## Exercise: choosing among crystals of space group Pm-3m by Debye temperature

Problem: 16 crystals of space group Pm-3m are candidates for a Debye temperature of 251.6 K, within 20.0 K. We calculate them one by one with PBE in CP2K.

Each candidate's mean atomic mass is available from the start:

| candidate | mean atomic mass (u) |
|---|---|
| Li3AuO | 46.8 |
| TiGa3N4 | 39.1 |
| As | 74.9 |
| Na3AuO | 56.4 |
| Sc3SnB | 52.9 |
| Hf3InN4 | 88.3 |
| Pb4Se3S | 137.2 |
| Ca3BiN | 68.6 |
| Ti4C3N | 30.2 |
| Ca3GeAs | 53.6 |
| Sc3TlN | 70.7 |
| Sc3AlC | 34.8 |
| Ge4TeS3 | 64.3 |
| Sr4TeSe3 | 89.4 |
| Ca3PN | 33.0 |
| Al3RhN | 39.6 |

Earlier results for crystals of space group Pm-3m show mean atomic mass and Debye temperature mostly moving in opposite directions: a higher mean atomic mass, a lower Debye temperature. The next candidate is chosen accordingly.

The search begins with Sc3AlC, giving 641.7 K. Too high, so the next pick has a higher mean atomic mass: Sr4TeSe3, 89.4 u, giving 248.0 K. Its value matches 251.6 K within the tolerance, so this is the crystal looked for.